## Li2CN2 (I4/mmm): choice of pressure for a target effective hole mass

Question: which pressure brings the effective hole mass of Li2CN2 (I4/mmm) to 1.06 mₑ, within 0.01 mₑ? Method: PBEsol in VASP 6.6.1. The choice of setting is limited to 0, 3, 6 and 9 GPa.

The first calculation is done at 0 GPa. It gives 1.11 mₑ. The first run sat at the edge of the available settings. It came out too high. Settings on only one side are left to try. The run with 6 GPa gives 1.02 mₑ. By a straight line through the last two results, the target lies at about 3.3 GPa. 3 GPa is the nearest setting that can be used. It gives 1.06 mₑ. The search ends here, after three runs. The result is within the tolerance.